# Adjustment of share of Se replaced by Sb to a target lattice parameter c in MoSeS (R3m)

We determine the share of Se replaced by Sb for which the lattice parameter c of MoSeS (R3m) comes to 19.094 Å, within 0.030 Å, by a sequence of calculations with MACE-MPA-0+D3(BJ) in MACE. At settings other than 0, 8.33, 14.29 and 25 %, no runs could be done.

The calculation at 8.33 % serves as a starting point and gives 18.937 Å. The result falls short of the target, and one run alone does not show which way the setting should change. A second run at 0 % gives 18.724 Å. By a linear estimate based on the last two runs, the target lies at about 14.5 %. The next run is therefore at 14.29 %, with the result 19.091 Å. The deviation from the target is now within the tolerance, and the search is concluded.